Using r2SCAN in the unnamed plane-wave code, we search for the strain along [0001] under uniaxial stress that brings the volume per atom of CoPdO2 (R-3m) to 10.16 Å³, accepting any result within 0.01 Å³. We can run the calculation at -2, -1, 0, +1 and +2 %, but not at settings between these values.

The search begins at 0 %, with a result of 10.23 Å³. Our current value was too high. Physics helps here: stretching a crystal usually gives it more volume. That fixes the side of the next setting, -1 %, and the run there gave 10.19 Å³. The last two runs define a straight line that crosses the target at about -1.7 %. At -2 %, the closest setting we can use, the result is 10.15 Å³. That meets the target of 10.16 Å³ within the tolerance, which ends the search after three runs.